### Looking among crystals that contain sulfur for one with the wanted band gap

Using HSE03 in VASP 6.6.1, the band gap of 14 crystals that contain sulfur is calculated one at a time until one comes to 1.4 eV, within 0.1 eV. I should mention that the geometries were relaxed with PBEsol before these calculations were done. For every candidate the mean atomic mass is already available, as shown in the following table.

```
candidate  structure  mean atomic mass (u)
AlGaAg2S4       Aem2                    55
FeCu2SnS4       Fmm2                    54
HgPbSeS         P3m1                   130
Mg3HgTe3S       P3m1                    86
Mg3SO2         P-3m1                    23
Hg2SeS         P-4m2                   128
Zr2As2S     P6_3/mmc                    73
Mg2SeS         P-4m2                    40
Cu2SnS3         Imm2                    57
Zn2HgTeS2       P3m1                    87
NbCu3S4        P-43m                    51
MgCdS2           R3m                    50
Ge2TeS            Cm                    76
BaS        NiAs type                    85
```

What helps here is that, for crystals that contain sulfur, earlier results show a higher mean atomic mass mostly going with a smaller band gap. I picked candidates on that basis.

Starting with Zr2As2S, the result was 0.0 eV. Too low, so the search moved to a lower mean atomic mass. The next candidate, Mg2SeS with 40 u, gave 3.6 eV. A straight line through the last two results puts the target at a mean atomic mass of about 60 u. Of the candidates left, Cu2SnS3 comes nearest, at 57 u, and it gave 0.3 eV. From the two latest results, a straight line suggests a mean atomic mass of roughly 51 u. Among the remaining candidates, NbCu3S4 is closest with 51 u. Its result was 2.5 eV. That is too high, so the next candidate has a higher mean atomic mass: AlGaAg2S4, with 55 u. It gave 1.3 eV. That matches the target of 1.4 eV within the tolerance, so this is the crystal I was looking for. It took five runs to find it.